Among 10 crystals that contain arsenic, which one reaches a minimum optical phonon frequency of 145.80 cm⁻¹, within 5.00 cm⁻¹? Calculations with WC in GPAW go through them one at a time. Earlier calculations already give the bulk modulus of each candidate:

| candidate | structure | bulk modulus (GPa) |
|---|---|---|
| Al2SbAs | P-4m2 | 62 |
| GaAs | wurtzite | 71 |
| ScPdAs | half-Heusler | 120 |
| Ga5As4P | I-4 | 74 |
| AlGaB2As4 | P-42m | 97 |
| Al3As2P | P3m1 | 77 |
| Al3AsP2 | I-4m2 | 82 |
| ZrCoAs | half-Heusler | 167 |
| Al3AsP2 | P3m1 | 82 |
| Al4As3P | Amm2 | 76 |

Earlier results for crystals that contain arsenic show that those with a higher bulk modulus mostly have a higher minimum optical phonon frequency, which helps guide the choice. For the first candidate, Al3As2P, the calculated minimum optical phonon frequency is 65.11 cm⁻¹. The result is below the target. Moving to a higher bulk modulus, we try ScPdAs (120 GPa), which gives 182.62 cm⁻¹. The last two results, taken on a straight line, suggest a bulk modulus of roughly 107 GPa. Nearest to that among the rest is AlGaB2As4 (97 GPa), giving 102.53 cm⁻¹. Result: no crystal found. The expected bulk modulus is somewhere between 97 GPa and 120 GPa, going by the data so far and the rule used to pick candidates. No untried candidate lies in that interval. For reference, the closest value came from ScPdAs: 182.62 cm⁻¹.